# Search over the share of As replaced by P for a target mean nearest-neighbour distance of AlAs (wurtzite)

The question was at which share of As replaced by P AlAs (wurtzite) would have a mean nearest-neighbour distance of 2.3943 Å, to within 0.0040 Å. Calculations with SevenNet-l3i5 in SevenNet were used to answer it. Runs were possible only at the settings 0, 12.5, 50, 87.5 and 100 %, so the calculations were limited to these values.

The search began at 12.5 %, with a result of 2.4468 Å. The value was above the target. Since one run could not show the direction, a second run was made at 0 %, which gave 2.4774 Å. A linear estimate from the last two runs put the target at about 34 %. The closest setting available was 50 %, and the run there gave 2.4027 Å. The change went the right way but fell short of the target, so I went further, to 100 %. It gave 2.3813 Å. A linear estimate based on the last two runs gave about 70 %. The run at the nearest available setting, 87.5 %, gave 2.3843 Å. The search ended without a suitable setting. The target of 2.3943 Å lay between the results for 50 % and 87.5 %, which are neighbouring settings, but neither result was within the tolerance. The closer one was 50 %, with 2.4027 Å, and a straight line between the two results reached the target at about 67 %.